Question: which share of H replaced by I gives LiH (rock salt) a density of 3.612 g/cm³, to within 0.200 g/cm³? Runs with Quantum ESPRESSO 7.5 at the PBEsol level settle it. The possible settings are 0, 25, 50, 75 and 100 %, and no others.

A first calculation at 100 % yields 4.323 g/cm³. Since the first run was already at an end of the range and came out too high, all remaining settings lie on one side. 50 % is next and gives 2.942 g/cm³. A linear estimate from the last two runs puts the target at about 74 %, so we run the closest setting, 75 %, and get 3.664 g/cm³. The target, 3.612 g/cm³, is met within tolerance, and the search ends.